## The strain along [010] under uniaxial stress at which ScAlGaInO6 (Cm) reaches a target minimum direct gap

At which strain along [010] under uniaxial stress does the minimum direct gap of ScAlGaInO6 (Cm) come to 2.433 eV? We accept results within 0.009 eV. The calculations use PBEsol in Quantum ESPRESSO. The runs are limited to -1.5, 0, +1.5 and +3 %.

The first run is at 0 %. It gives 2.495 eV. The value is too high. With only one run, we do not know which direction helps. We try +3 % next and get 2.370 eV. Fitting a straight line to the last two runs, we expect the target at about +1.5 %. We run at +1.5 %, as close as we can get. The result is 2.436 eV. That is close enough to the target of 2.433 eV. The search stops here.